A hunt through crystals with the rock-salt structure for a given volume per atom

The search covers 13 crystals with the rock-salt structure. The goal is a volume per atom of 26.68 Å³, within 0.90 Å³. One by one, candidates get an RPBE calculation in VASP. We already know the mean atomic mass of all candidates. Here it is.

| candidate | mean atomic mass (u) |
|---|---|
| ZrB | 51.0 |
| GaBi | 139.4 |
| BaS | 84.7 |
| CaSe | 59.5 |
| LiCl | 21.2 |
| TaC | 96.5 |
| GaN | 41.9 |
| CaS | 36.1 |
| YSb | 105.3 |
| SnSe | 98.8 |
| EuS | 92.0 |
| NaI | 74.9 |
| CaO | 28.0 |

Earlier results for crystals with the rock-salt structure show a pattern. Those with a higher mean atomic mass mostly have a larger volume per atom. This guides the choice of the next candidate.

First up is GaN, with a volume per atom of 9.97 Å³.

Too low. SnSe has a higher mean atomic mass, namely 98.8 u, so it comes next. It gives 28.80 Å³.

A linear estimate points to a mean atomic mass near 92.4 u. The nearest remaining candidate is EuS, with 92.0 u. Its result is 26.13 Å³.

This is the crystal the search was looking for.